We want the biaxial strain in the (001) plane at which Ta3Nb2N5 (Amm2) has a density of 12.544 g/cm³, give or take 0.020 g/cm³. The runs below use PBEsol in the unnamed code. You can't pick an arbitrary value here. Runs are possible only at -1, -0.5, 0, +0.5 and +1 %.

The run at -1 % is the starting point, and it yields 12.638 g/cm³. At this point the result is too high. The physics helps here: stretching a crystal usually lowers its density. So 0 % is the sensible next step, and it returns 12.461 g/cm³. Drawing a straight line through the last two points puts the target near -0.47 %. The closest setting I can use is -0.5 %, and it gives 12.550 g/cm³. The run at -0.5 % gives 12.550 g/cm³, which meets the target of 12.544 g/cm³. In all, that was three runs.

For reference, here are all the runs described above, in the order they were made:

```
strain (%)  density (g/cm³)
-1                   12.638
0                    12.461
-0.5                 12.550
```